Calculations with SCAN in VASP 6.6.1 are used to find the biaxial strain in the (010) plane at which the in-plane stress of YSc3AlN5 (Cm) comes to 3.381 GPa, within 0.400 GPa. Calculations can be carried out only at the following settings: -1, -0.5, +0.5 and +1 %.

A first run was made at +0.5 %, giving 1.750 GPa. It is known that more stretching needs more tensile stress. As the current value is too low, +1 % is chosen for the next run, and a value of 3.409 GPa is obtained. The result lies within the tolerance of the target, and no further runs are made. In total, two runs were required. By interpolation between the runs, a value of exactly 3.381 GPa is expected at about +0.992 %.